The question was which of 8 crystals of space group P3 reaches a longitudinal speed of sound of 6.906 km/s within 0.100 km/s, and we answered it by calculating one candidate at a time with PBEsol in the unnamed plane-wave code.

The table gives the known mean atomic mass of every candidate.

| candidate | mean atomic mass (u) |
|---|---|
| AlGaI6O18 | 44.1 |
| Ca3Ag3AsP2 | 64.5 |
| MgBe4CdTe6 | 78.2 |
| Sc3Al3GaIn4BN12 | 38.5 |
| SrAlGaGe2O8 | 35.2 |
| Sc3Al3Ga2In3BN12 | 36.6 |
| Sc3Al3Ga3In2BN12 | 34.7 |
| Si6GeSn3C2 | 51.8 |

Since crystals of space group P3 with a higher mean atomic mass have mostly shown a lower longitudinal speed of sound in earlier results, the candidates are chosen with this in mind.

We started with AlGaI6O18, which gives 3.630 km/s. This is too low, so we turned to a crystal with a lower mean atomic mass: Sc3Al3Ga3In2BN12, whose mean atomic mass is 34.7 u, gives 7.438 km/s. The last two results, taken on a straight line, call for a mean atomic mass near 36.0 u, and the best match remaining, Sc3Al3Ga2In3BN12 with 36.6 u, gives 7.208 km/s. The result exceeds the target, so the next choice was Sc3Al3GaIn4BN12, with its higher mean atomic mass of 38.5 u. It gives 7.068 km/s. Taken together, the results so far and the rule guiding the search place the wanted crystal at a mean atomic mass between 38.5 u and 44.1 u, but none of the remaining untried candidates falls in that range. The closest result was that of Sc3Al3GaIn4BN12, at 7.068 km/s, so the search ends here after four runs without a match.